The aim is to find which of 8 films with (110) faces has an ionisation energy of 4.7 eV, within 0.1 eV. The ionisation energy is calculated with r2SCAN in VASP, one candidate at a time. The crystal structures were relaxed beforehand with PBE. The band gap of each candidate is known from earlier calculations:

| candidate | crystal structure | film | band gap (eV) |
|---|---|---|---|
| GaSb(110) | – | 9 Å, Sb at the surface | 0.712 |
| HfSiO4(110) | I4_1/amd | 4.7 Å | 4.444 |
| AgInTe2(110) | I-42d | 7.0 Å | 1.341 |
| InP(110) | zinc blende | 10.5 Å | 1.387 |
| B2SbP(110) | – | 8 Å, P at the surface | 0.307 |
| InBi(110) | – | 10 Å, Bi at the surface | 0.325 |
| Ba2CaMoO6(110) | Fm-3m | 6.0 Å | 2.814 |
| TiO2(110) | I4_1/amd | 6.7 Å | 2.551 |

For films with (110) faces, earlier results show band gaps and ionisation energies rising together in most cases, and the choice of candidates follows this. The search begins with Ba2CaMoO6(110), at 4.9 eV. This is too high, so a crystal with a smaller band gap is next: InP(110), at 1.387 eV. It gives 5.4 eV. The result for InP(110) runs against the rule of thumb and away from the target, showing that more than the band gap counts. The search goes on. Since the value exceeds the target, GaSb(110) follows, with a smaller band gap (0.712 eV) and a result of 4.8 eV. This lies within tolerance, so this crystal is the one sought.